Which biaxial strain in the (0001) plane gives SiC (wurtzite) a volume per atom of 10.37 Å³? The tolerance is 0.02 Å³. Runs with PBE in VASP settle this. Runs are available only at the following settings: -1, -0.5, 0, +0.5 and +1 %.

At 0 % the result is 10.50 Å³. The value so far is too high. It is known that stretching a crystal usually gives it more volume. The next setting is chosen on the side this points to. That setting is -0.5 %. It gives 10.41 Å³.

The last step went the right way but not far enough. The next run is further on, at -1 %. It gives 10.31 Å³. The results for -1 % and -0.5 % straddle 10.37 Å³. The two settings are neighbours, so no setting lies between them. Neither result is close enough. The closest setting is -0.5 %, with a value of 10.41 Å³. The target would be reached at about -0.70 % on a straight line.